At which shear strain between [110] and [001] does the mean nearest-neighbour distance of SiGe (zinc blende) reach 2.3876 Å, within 0.0009 Å? Calculations with r2SCAN in GPAW answer this. Calculations can be done at 0, +1.12, +2.25 and +3.38 % and at no other setting.

Starting at +2.25 %, the result is 2.3936 Å. The result exceeds the target, and a single run gives no direction. A second run at +1.12 % yields 2.3999 Å.

A straight line through the two latest results crosses the target near +3.3 %. The closest available setting is +3.38 %, and it yields 2.3875 Å. This agrees with 2.3876 Å to within the tolerance, and the search is complete.